# Search among crystals that contain silicon for a given band gap

Of 13 crystals that contain silicon, one with a band gap of 3.77 eV, within 0.20 eV, is sought. Each candidate is calculated in turn with HSE03 in VASP. The geometries used here come from a relaxation with PBE.

Each candidate, with its mean atomic mass, which is already known:

<table>
<tr><th>candidate</th><th>structure</th><th>mean atomic mass (u)</th></tr>
<tr><td>HfSiGeSnO8</td><td>P-1</td><td>43.8</td></tr>
<tr><td>SiSn7</td><td>P-43m</td><td>107.4</td></tr>
<tr><td>HfSiC2</td><td>P3m1</td><td>57.6</td></tr>
<tr><td>HfSi2O6</td><td>C2</td><td>36.7</td></tr>
<tr><td>ZrSiO4</td><td>Cmmm</td><td>30.6</td></tr>
<tr><td>SiGe</td><td>Pmma</td><td>50.4</td></tr>
<tr><td>TiSiO4</td><td>C2</td><td>23.3</td></tr>
<tr><td>Si3SnO8</td><td>C2</td><td>27.6</td></tr>
<tr><td>Si2GeSn3O12</td><td>P2</td><td>37.6</td></tr>
<tr><td>SiGe2Sn3O12</td><td>P2</td><td>40.1</td></tr>
<tr><td>SnSiO4</td><td>Cmmm</td><td>35.1</td></tr>
<tr><td>Si5Sn</td><td>P31m</td><td>43.2</td></tr>
<tr><td>ZnSiN2</td><td>R3m</td><td>30.4</td></tr>
</table>

Trend for crystals that contain silicon from earlier results: higher mean atomic mass, mostly smaller band gap. The candidates are chosen accordingly.

1. Starting with HfSiGeSnO8, the band gap comes out as 3.39 eV.
2. Below the target, so the choice moves to a lower mean atomic mass. SiGe2Sn3O12 (40.1 u) gives 3.78 eV.

This meets the target of 3.77 eV, so the search ends with this crystal.